To find a crystal among 10 crystals that contain sodium with an effective hole mass of 1.79 mₑ to within 0.06 mₑ, sequential PBEsol calculations were carried out in VASP.

For each candidate, the minimum direct gap had been obtained in earlier calculations. These values are shown below.

```json
[
  {"candidate": "NaYS2", "structure": "R-3m", "minimum direct gap (eV)": 2.971},
  {"candidate": "NaLaZn2Cd2P4", "structure": "Pm", "minimum direct gap (eV)": 0.711},
  {"candidate": "Na3Sb", "structure": "P6_3/mmc", "minimum direct gap (eV)": 0.430},
  {"candidate": "NaCuCl2", "structure": "Amm2", "minimum direct gap (eV)": 1.145},
  {"candidate": "NaScZr2O6", "structure": "Pmm2", "minimum direct gap (eV)": 3.332},
  {"candidate": "NaLuS2", "structure": "R-3m", "minimum direct gap (eV)": 3.067},
  {"candidate": "Na2TeO3", "structure": "Pma2", "minimum direct gap (eV)": 3.152},
  {"candidate": "KNa4AuSb2", "structure": "R-3m", "minimum direct gap (eV)": 0.947},
  {"candidate": "NaBiSeS", "structure": "I4_1md", "minimum direct gap (eV)": 0.776},
  {"candidate": "Na2Si2Se5", "structure": "Cmcm", "minimum direct gap (eV)": 2.487}
]
```

Earlier results for crystals that contain sodium showed that those with a larger minimum direct gap mostly had a larger effective hole mass. This trend guided the choice of candidates.

First, 0.54 mₑ was obtained for NaYS2. The value lay below the target, and the search moved to a larger minimum direct gap. The candidate NaScZr2O6, with a minimum direct gap of 3.332 eV, gave 1.88 mₑ. A linear estimate from the last two results indicated a minimum direct gap of about 3.308 eV. The nearest remaining candidate, Na2TeO3 (3.152 eV), yielded 1.75 mₑ. This crystal was therefore identified as the one sought, and the search ended after three runs.